We search 15 films that contain sulfur for an electron affinity of 2.64 eV, allowing 0.10 eV. The candidates are calculated one after another with HSE06@PBE, using GPAW 26.7.0. The crystal structures were relaxed beforehand with PBEsol. The table below lists the band gap of every candidate, taken from earlier calculations.

| candidate | crystal structure | film | band gap (eV) |
|---|---|---|---|
| SnSeS(110) | Imma | 8.0 Å | 1.473 |
| Ge4Te2SeS(010) | Cm | 8.0 Å | 1.052 |
| Al2CS(11-20) | P3m1 | 3.4 Å | 2.732 |
| Ba2ZrS4(100) | I4/mmm | 12.3 Å | 1.890 |
| KBiS2(11-20) | R-3m | 12.3 Å | 2.505 |
| ZrHfS4(010) | P2_1/c | 9.4 Å | 1.831 |
| Na2CdSnS4(001) | I-42m | 9.9 Å | 1.282 |
| Lu2S3(0001) | R-3c | 6.0 Å | 2.800 |
| CaSO4(110) | F-43m | 6.0 Å | 6.878 |
| Sn2SeS(100) | Pmn2_1 | 6.2 Å | 1.072 |
| Si5S2O8(10-10) | – | 7 Å, S at the surface | 2.635 |
| BaPbS2(11-20) | R-3m | 4.3 Å | 3.224 |
| BaSnS2(010) | – | 12 Å, Ba at the surface | 2.434 |
| Na2Zn2S3(010) | P2_1/c | 10.6 Å | 3.462 |
| MgS(001) | – | 10 Å, Mg at the surface | 4.010 |

For films that contain sulfur, earlier results show that band gap and electron affinity mostly move in opposite directions: a larger band gap usually means a smaller electron affinity. The choice follows from this.

Our first choice is Na2CdSnS4(001), and its electron affinity is 5.51 eV.

This is too high, so the next candidate should have a larger band gap: MgS(001), with 4.010 eV. It gives 2.22 eV.

A straight line through the last two results puts the target at a band gap of about 3.662 eV. Among the remaining candidates, Na2Zn2S3(010) comes nearest, with 3.462 eV, and gives 2.32 eV.

The linear estimate from the last two results is a band gap of about 1.708 eV. Of the crystals left, ZrHfS4(010), at 1.831 eV, is nearest, and it gives 5.11 eV.

A linear estimate based on the last two results points to a band gap of about 3.275 eV. We take BaPbS2(11-20), whose band gap of 3.224 eV is closest among those left, and get 1.47 eV.

From a straight line through the two latest results, we expect the target near a band gap of 2.776 eV. The nearest remaining candidate is Lu2S3(0001), with 2.800 eV, which gives 2.62 eV.

No further crystals need to be checked, since this one is within the tolerance of the target.